# Crystals of four elements screened for a given band gap

The question was which of 15 crystals of four elements would give a band gap of 2.97 eV, with a tolerance of 0.20 eV. Candidates were calculated one after the other with HSE06 in the unnamed plane-wave code. Before these calculations, the structures were relaxed with r2SCAN.

The table below gives the mean atomic mass of every candidate, which was known beforehand.

| candidate | structure | mean atomic mass (u) |
|---|---|---|
| Sr2Sb2S3O2 | C2/m | 60.77 |
| Zr2Ta2VN5 | P-6m2 | 66.53 |
| Cu2ZnSnSe4 | I-4 | 78.38 |
| ZnCdGe2P4 | I-4 | 55.87 |
| Y2ScCu3O6 | C2/m | 42.45 |
| Ba2TaBiO6 | R-3 | 76.06 |
| ScInPdPt | F-43m | 115.32 |
| B3SbAsP | P3m1 | 43.35 |
| YSc2In2N5 | C2/m | 47.85 |
| HfTaNb2C2 | P3m1 | 94.88 |
| MgGa2SiN4 | I-42m | 30.98 |
| In3SbAsP | Imm2 | 95.35 |
| Zr3Ti3SiGe2 | P-62m | 65.62 |
| TaNbSb2O10 | Pm | 48.38 |
| Ba2CaSn3O9 | P-3m1 | 54.32 |

For crystals of four elements, earlier results had shown that the mean atomic mass and the band gap mostly moved in opposite directions, with a higher mean atomic mass giving a smaller band gap. We relied on this when choosing.

1. The calculation for the first candidate, MgGa2SiN4, gave 4.19 eV.
2. With the result too high, we chose TaNbSb2O10, whose mean atomic mass of 48.38 u was higher. Its calculation gave 3.02 eV.

This crystal met the requirement, and no further candidates were checked.